This search looks for a volume per atom of 27.188 Å³, within 0.400 Å³, among 13 crystals of space group Cmm2 that contain selenium. Each candidate is calculated in turn, using r2SCAN in the unnamed plane-wave code.

Candidates and their known mean atomic mass:

```
candidate,mean atomic mass (u)
MnCu3Se2S2,58
BeCd3Se2S2,71
FeCu3Se2S2,59
ZnCd3Se2S2,78
Mg3Zn2Hg3Se8,90
NiCu3Se2S2,59
MgCd3Se2S2,73
Zn2Cd3Hg3Se8,106
Cu3AsSe2S2,61
Zn3CdTe2Se2,90
Zn2Hg3Pb3Se8,124
TaCu3Se2S2,74
ZnCd3Te2Se2,102
```

The choice follows a trend seen in earlier results for crystals of space group Cmm2 that contain selenium. When the mean atomic mass is higher, the volume per atom is mostly larger too.

First candidate: BeCd3Se2S2. Result: 23.749 Å³. Below the target, so we move to a higher mean atomic mass. Mg3Zn2Hg3Se8 has 90 u and gives 26.496 Å³. The result is below the target. Next is Zn2Cd3Hg3Se8, whose mean atomic mass is higher, at 106 u. It gives 27.425 Å³. This crystal is the match. The search took three runs.